### Search over strain along [100] under uniaxial stress for a target uniaxial stress in BaZn2As2 (Pnma)

The aim is to find the strain along [100] under uniaxial stress for which BaZn2As2 (Pnma) has a uniaxial stress of 0.805 GPa, with a tolerance of 0.200 GPa. Each run is a calculation with PET-OMAD-S+D3(BJ) in UPET. Keep in mind that runs exist for -3, -1.5, +1.5 and +3 % only.

At +3 %, the first run gives 1.598 GPa. The value so far is too high. Since more stretching needs more tensile stress, the next run moves to +1.5 %, which gives 0.674 GPa. With this result the target of 0.805 GPa is met, and the search ends. An interpolation between the runs suggests that exactly 0.805 GPa corresponds to about +1.71 %.